# Finding the biaxial strain in the (111) plane at which CdTe (zinc blende) reaches a wanted minimum direct gap

At which biaxial strain in the (111) plane does the minimum direct gap of CdTe (zinc blende) reach 0.583 eV, within 0.002 eV? We answer this with PBE calculations in GPAW. Runs can be performed at -1, 0, +1 and +2 %, but not at any intermediate setting.

We start at +2 %, which gives 0.439 eV.

The first run used an end setting of the range and gave a value that is too low, so only settings on one side remain. We therefore continue with 0 %, which gives 0.583 eV.

The result falls within the tolerance, and no further runs are needed.